Selecting among crystals of space group R-3m that contain germanium by elastic constant C12

The question is which of 10 crystals of space group R-3m that contain germanium has an elastic constant C12 of 79.24 GPa, within 2.00 GPa. The elastic constant C12 is calculated with r2SCAN in the unnamed plane-wave code, one candidate at a time. Earlier calculations provide the volume per atom of all candidates, as summarized below.

```
candidate  volume per atom (Å³)
Pt4GeTe5                  22.03
ZrTaGe2                   19.06
SiGe4                     22.20
Ge2SeS3                   20.48
Cu4GeTe5                  21.41
Mn4GeTe5                  25.56
SiGe                      21.39
TiTaGe2                   17.55
GePb4Te5                  33.16
GeSn4Te5                  31.13
```

Among crystals of space group R-3m that contain germanium, a larger volume per atom mostly goes with a lower elastic constant C12, according to earlier results. The search uses this trend to pick the next candidate. The first candidate is GeSn4Te5, with an elastic constant C12 of 16.80 GPa. A value that is too low calls for a smaller volume per atom, so TiTaGe2, whose volume per atom is 17.55 Å³, is calculated next, giving 80.46 GPa. This crystal meets the target of 79.24 GPa, so the search ends after two runs.